Here we want to know what biaxial strain in its plane brings the film height of NbSnTe2Se2 (single layer) to 3.23 Å, within a tolerance of 0.01 Å. Each step is a calculation with PBE using VASP. Keep in mind that runs can only be done at the following settings: 0, +1.2, +2.4 and +4.8 %.

The first calculation, at +4.8 %, gives 3.14 Å.

With the first run at the end of the range and its value too low, the settings on one side are all that is left. The run with +2.4 % gives 3.20 Å.

Using a straight line through the two latest results, the estimate is about +1.2 %. The closest setting we can use is +1.2 %, and it yields 3.24 Å.

This result is close enough to the target of 3.23 Å, and the search stops here after three runs.